LDA calculations in CP2K are used to find at which biaxial strain in the (0001) plane the mean nearest-neighbour distance of Ge2Sb2Te5 (P-3m1) equals 2.9415 Å, within 0.0020 Å. Calculations can be carried out only at the following settings: -1.6, -0.8, 0, +0.8 and +1.6 %.

A first run at +1.6 % yields 2.9780 Å. It is known that stretching a crystal usually moves its atoms apart. With the current value too high, the search moves to 0 %, and the run returns 2.9585 Å. Drawing a straight line through the last two results points to about -1.39 %. At -1.6 %, the nearest setting available, the result is 2.9401 Å. Here the result falls within the tolerance, which concludes the search.